Task: find the strain along [001] under uniaxial stress that gave GeS2 (I-42d) a minimum direct gap of 2.489 eV, to within 0.004 eV. The calculations were done with PBEsol in ABINIT 10.8.3. The available settings were -3, -1.5, 0, +1.5 and +3 %, and no calculations were made between or beyond them.

We began at 0 % and obtained 2.542 eV.

Too high, but one run alone did not reveal which way to move. A run at +3 % followed and gave 2.489 eV. This fell within the tolerance, so the search was complete after two runs.